Search for the biaxial strain in the (001) plane at which AlCl3 (C2/m) reaches a target mean nearest-neighbour distance

For AlCl3 (C2/m), the biaxial strain in the (001) plane is varied until the mean nearest-neighbour distance is 2.329 Å within 0.002 Å. All runs use PBE+D3 in CP2K. Runs are possible only at the following settings: -2.4, -1.2, 0, +1.2 and +2.4 %.

A first run at 0 % yields 2.339 Å. The value so far is too high. Since stretching a crystal usually moves its atoms apart, the next run uses -1.2 %, which gives 2.330 Å. This is within the tolerance. The search is complete after two runs.